This search looks for the biaxial strain in its plane that brings the minimum direct gap of WTeSe (single layer) to 1.215 eV, to within 0.020 eV, using PBE calculations in PySCF 2.15.1. These calculations start from structures relaxed with another method, PBEsol. Calculations can be performed at -2.4, -1.2, 0, +1.2 and +2.4 % only.

Starting at 0 %, the run returns 1.263 eV.

This is too high, and one run does not show which way to go. A second run at -1.2 % gives 1.320 eV.

The linear estimate from the last two runs is about +1.0 %. The run at +1.2 %, the closest available setting, gives 1.165 eV.

Between 0 % and +1.2 % the result passes the target of 1.215 eV, but both values stay outside the tolerance and no further setting is available. The best result is 1.263 eV, at 0 %. A straight line through the two results reaches the target at about +0.6 %.